Using HSE06@PBE in GPAW, runs at several settings of thickness of a film with (110) faces are made until the band gap of ZnO (P4_2/mnm) lies within 0.03 eV of 2.71 eV. The crystal structures were relaxed beforehand with another method, r2SCAN. The setting must be one of 5.9, 9.8, 13.7 and 17.6 Å, as no other runs are possible.

At 5.9 Å, the first run gives 3.25 eV.
Result of the first run: too high, at an extreme setting. That leaves the settings on one side only. Next: 9.8 Å, which gives 2.82 eV.
Not far enough yet, so the search continues past the last setting to 17.6 Å, with 2.63 eV.
Since the target falls between the values at 9.8 Å and 17.6 Å, 13.7 Å is tried, giving 2.71 eV.
Since this lies within the tolerance of the target value, no further runs are needed.

Each run mentioned above appears in the following table, in the order it was made.

| thickness (Å) | band gap (eV) |
|---|---|
| 5.9 | 3.25 |
| 9.8 | 2.82 |
| 17.6 | 2.63 |
| 13.7 | 2.71 |